Dependence of the maximum zone-centre phonon frequency without LO shift of MgAgSb (half-Heusler) on the pressure

The question here is which pressure gives MgAgSb (half-Heusler) a maximum zone-centre phonon frequency without LO shift of 205 cm⁻¹, within 3 cm⁻¹. It is answered by a series of PBEsol calculations in VASP. Calculations are available only at the settings 0, 1.5, 3 and 6 GPa.

Starting at 0 GPa, the calculation produces 180 cm⁻¹. The result of the first run, made at an end of the range, is too low. Only settings on one side are left, and 3 GPa comes next, giving 198 cm⁻¹.

The last run came closer but fell short, so the setting is moved further, to 6 GPa. This gives 213 cm⁻¹. Between the neighbouring settings 3 GPa and 6 GPa, the result passes the target of 205 cm⁻¹, but neither setting gives a value within the tolerance. The closest result, 198 cm⁻¹, belongs to 3 GPa. A linear estimate between the two puts the target at about 4.4 GPa.